Screening sulfur-doped crystals by change in volume per atom

Target: a change in volume per atom of 3.597 %, within 0.200 %. The candidates are 9 sulfur-doped crystals. Their change in volume per atom is calculated one by one with r2SCAN in the unnamed plane-wave code.

Earlier calculations supply the distance to the site's neighbours. The table gives it for every candidate.

```
candidate  crystal structure                     defect  mean distance to neighbours (Å)
TiC                rock salt  S-doped, cell of 54 atoms                             2.32
Ti2N                I4_1/amd  S-doped, cell of 30 atoms                             2.25
Zr2Hf2CN3                R3m  S-doped, cell of 32 atoms                             2.50
GaInSbAs                 R3m  S-doped, cell of 28 atoms                             2.59
Al4SbP3                   Cm  S-doped, cell of 32 atoms                             2.44
MgZn5O6                 P3m1  S-doped, cell of 36 atoms                             2.25
ZrTa5C6                P-3m1  S-doped, cell of 48 atoms                             2.46
In3Sb2P                 P3m1  S-doped, cell of 24 atoms                             2.69
ZnSnP2                 I-42d  S-doped, cell of 32 atoms                             2.52
```

The candidates are sulfur-doped crystals. For such sulfur-doped crystals, earlier results link a larger distance to the site's neighbours with a smaller change in volume per atom in most cases. The choice relies on this link.

The first candidate is S-doped GaInSbAs. Its change in volume per atom comes out at -1.591 %.

That is too low. The next candidate has a smaller distance to the site's neighbours. It is S-doped Ti2N, with a distance to the site's neighbours of 2.25 Å. It gives 3.462 %.

That is the crystal looked for. No further candidates are needed.